We look for a band gap of 3.61 eV, within 0.10 eV, among 10 crystals that contain indium, calculating one candidate at a time with mBJ in VASP. All structures had first been relaxed with a separate method, PBEsol. We already have the mean atomic mass for all of them, as listed below.

```
candidate          mean atomic mass (u)
InCuW2O8 (P2)                     56.17
YSc2InN4 (I4/mmm)                 43.71
Mg3In2GeO8 (Cm)                   35.94
GaInHgTe4 (Aem2)                 127.93
Al3InHg2Se8 (C2)                  87.77
InB2N3 (Cmc2_1)                   29.74
Zn3In2GeO8 (Cm)                   44.74
ScAl2In3N6 (P3m1)                 43.95
ScInO3 (R3c)                      41.55
ScInN2 (R-3m)                     46.95
```

We can use a trend from earlier results: in crystals that contain indium, a higher mean atomic mass usually comes with a smaller band gap.

First comes InCuW2O8: 0.59 eV.

Too low. We pick a crystal with a lower mean atomic mass, InB2N3 (29.74 u), and get 3.58 eV.

So this is the crystal we wanted, found after two runs.